### Crystals that contain gallium: screening for a target effective electron mass

Which of 12 crystals that contain gallium has an effective electron mass of 0.18 mₑ, within 0.01 mₑ? We calculate the effective electron mass one candidate at a time with GLLB-SC in GPAW. Before these calculations, r2SCAN relaxes all crystal structures.

The table shows the band gap of every candidate, taken from earlier calculations.

```
candidate	structure	band gap (eV)
GaAlN2	Cm	4.640
SrGa2Te4	Cccm	1.105
Ga2Se3	Pnma	2.292
GaInCdSe4	I-4	2.226
AlGaIn2N4	Pm	1.572
CaGa2Se4	I-4	3.868
Ga2AsP	Cm	1.873
GaAgSeS	I2_12_12_1	1.765
Ga7BP8	Pm	1.753
Ga2In2AsP3	Amm2	1.282
GaAlP2	R3m	2.644
Ga2TeSe2	P1	2.095
```

Among crystals that contain gallium, a larger band gap mostly goes with a larger effective electron mass, according to earlier results. The search uses this to pick candidates.

The first candidate is GaAlP2, and its effective electron mass comes out at 0.33 mₑ. To bring the value down, we take Ga2TeSe2, a crystal with a smaller band gap of 2.095 eV. The result is 0.18 mₑ. The result identifies this crystal as the one sought, which completes the search.